We sought the pressure at which the lattice parameter c of SnGeSiC (Pmm2) reaches 5.529 Å to within 0.007 Å, using PBEsol calculations in VASP 6.6.1. Runs are available at 0, 1.5, 3 and 4.5 GPa and at no other settings.

An initial calculation at 0 GPa returned 5.550 Å. The current result was too high, and given that pressure usually shortens the lattice parameters, the appropriate next setting was 3 GPa. This run returned 5.484 Å. A linear estimate based on the last two runs places the target near 1.0 GPa. We therefore calculated at 1.5 GPa, the closest available setting, and obtained 5.516 Å. No setting met the tolerance. The target of 5.529 Å lies between the results for 0 GPa and 1.5 GPa, which are neighbouring settings, but neither result is close enough. The nearer of the two is 1.5 GPa, with 5.516 Å, and linear interpolation between them places the target at about 0.9 GPa.